### Finding a target Debye temperature among crystals of space group P31m

Which of 10 crystals of space group P31m has a Debye temperature of 392 K, within 10 K? We calculate the Debye temperature with r2SCAN in the unnamed code, one candidate at a time.

From earlier calculations, each candidate has the following mean nearest-neighbour distance:

<table>
<tr><th>candidate</th><th>mean nearest-neighbour distance (Å)</th></tr>
<tr><td>Cd5HgSeS5</td><td>2.555</td></tr>
<tr><td>In5BN6</td><td>1.912</td></tr>
<tr><td>GaIn5As6</td><td>2.564</td></tr>
<tr><td>AlGa2In3As6</td><td>2.505</td></tr>
<tr><td>Al3Ga2InAs6</td><td>2.469</td></tr>
<tr><td>ScAl2In3N6</td><td>1.984</td></tr>
<tr><td>MgCd5SeS5</td><td>2.516</td></tr>
<tr><td>Al3Ga2InP6</td><td>2.379</td></tr>
<tr><td>Al3Ga2InN6</td><td>1.921</td></tr>
<tr><td>SiGe6Sn5</td><td>2.544</td></tr>
</table>

For crystals of space group P31m, earlier results link a larger mean nearest-neighbour distance to a lower Debye temperature in most cases. We let this steer the search.

1. We start with Al3Ga2InP6, whose Debye temperature comes out at 454 K.
2. Too high. A larger mean nearest-neighbour distance should help, so we try AlGa2In3As6 (2.505 Å) and get 292 K.
3. We fit a straight line to the last two results and read off a mean nearest-neighbour distance of about 2.427 Å. Next is Al3Ga2InAs6, whose mean nearest-neighbour distance of 2.469 Å is closest. It gives 347 K.

With a target of 392 K, the results and the search rule bound the mean nearest-neighbour distance below by 2.379 Å and above by 2.469 Å. No untried candidate lies within these bounds, so the search stops after three runs without a result. The closest result is that of Al3Ga2InAs6, 347 K.